Selection of a crystal with a given density from a set of crystals that contain germanium

A density of 13.878 g/cm³, within 0.300 g/cm³, is sought among 13 crystals that contain germanium. For this purpose, the candidates are calculated individually with VASP at the PBEsol level.

The table below summarizes the mean atomic mass of each candidate, which does not need to be calculated.

| candidate | mean atomic mass (u) |
|---|---|
| Ru2SiGe (Pmc2_1) | 75.7 |
| SiGe4C5 (Cm) | 37.9 |
| Pt3RuSi3Ge (R3) | 105.4 |
| VCoGe (half-Heusler) | 60.8 |
| CdGeAsP (R3m) | 72.7 |
| PtIrSiGe (P4mm) | 122.0 |
| Ge4Te3S (R3m) | 88.2 |
| Ge5Sn3 (Pmm2) | 89.9 |
| Ge2Sn2Te3Se (Cm) | 105.6 |
| W2Si3Ge (Pm) | 87.4 |
| Nb3Co3SiGe2 (P-62m) | 69.9 |
| GaGe (wurtzite) | 71.2 |
| Zr4PdPt3Ge4 (P-43m) | 112.3 |

Earlier results for crystals that contain germanium show that those with a higher mean atomic mass mostly have a higher density. This was used to guide the choice of candidates. Starting with Ge2Sn2Te3Se, a value of 6.340 g/cm³ is obtained. This result is too low, so a crystal with a higher mean atomic mass is taken next: PtIrSiGe, with a mean atomic mass of 122.0 u. It gives 13.833 g/cm³. As this value lies within the tolerance of the target, the search among the crystals was concluded with this candidate.